Question: which of 8 crystals of two elements has a band gap of 1.7 eV, within 0.1 eV? The band gap is calculated for one candidate at a time with rSCAN in VASP. Earlier calculations give the following mean nearest-neighbour distance for the candidates.

```
candidate	mean nearest-neighbour distance (Å)
SnSe2 (Fd-3m)	2.72
Si3Sn (Fmm2)	2.42
LiHg (CsCl type)	2.85
TiSe2 (Pbcn)	2.46
K3Sb (P6_3/mmc)	3.55
AgAu (P4/mmm)	2.90
SiO2 (Ima2)	1.60
SiC3 (P-4m2)	1.69
```

Guide for the search: in crystals of two elements, earlier results pair a larger mean nearest-neighbour distance mostly with a smaller band gap.

First candidate: Si3Sn, with a band gap of 0.3 eV. Being below the target, this result points to a crystal with a smaller mean nearest-neighbour distance. SiC3, whose mean nearest-neighbour distance is 1.69 Å, gives 1.7 eV. That matches the target within tolerance. The search ends with this crystal.